At which share of P replaced by Sb does the band gap of Al2AsP (R3m) reach 2.760 eV, within 0.050 eV? I answer this with PBE0 calculations in VASP 6.6.1. All structures come from an earlier relaxation with PBE. The available settings are 0, 33.3, 66.7 and 100 %, and I have no runs between them.

My first run is at 100 % and yields 1.726 eV. The first run uses the setting at one end of the range and gives a value that is too low. Only settings on one side remain, so 33.3 % comes next. It gives 2.637 eV.

Still short of the target, though on the right track, I continue to 0 % and obtain 2.783 eV. This result is within the tolerance, which ends the search after three runs. Interpolating between the runs, I estimate that exactly 2.760 eV lies at about 5.2 %.